# Screening films that contain iron for a target net spin moment per atom

We search 9 films that contain iron for a net spin moment per atom of 1.119 μB, within 0.070 μB, running PBEsol in VASP on a single candidate at each step.

The following table lists the density of states near the Fermi level for each candidate, taken from earlier calculations.

| candidate | crystal structure | film | DOS within 0.2 eV of the Fermi level (states/eV per atom) |
|---|---|---|---|
| FeCoP(001) | Pnma | 9.7 Å | 0.73 |
| Fe2Si(11-20) | P-3m1 | 5.8 Å | 0.94 |
| Fe2Co3(001) | C2/m | 4.0 Å | 1.00 |
| CrFeSb2(10-10) | P-3m1 | 6.8 Å | 0.94 |
| FeNi2(110) | Pmmm | 6.0 Å | 1.09 |
| LaFeSi(100) | P4/nmm | 4.0 Å | 0.45 |
| FeNi(001) | C2/m | 17.0 Å | 0.89 |
| Fe5Ni2(100) | C2/m | 8.2 Å | 1.13 |
| Zr3FeCo2B3C3(100) | – | 10 Å, Fe at the surface | 0.56 |

Earlier results for films that contain iron show that those with a higher density of states near the Fermi level mostly have a larger net spin moment per atom. This guides the choice of the next candidate.

The first candidate is FeCoP(001), with a net spin moment per atom of 0.678 μB. Since the value is too low, the next choice is Fe2Si(11-20), with a higher density of states near the Fermi level of 0.94 states/eV per atom. The calculation returns 1.062 μB. With this result, the crystal matches the target, and the search finishes.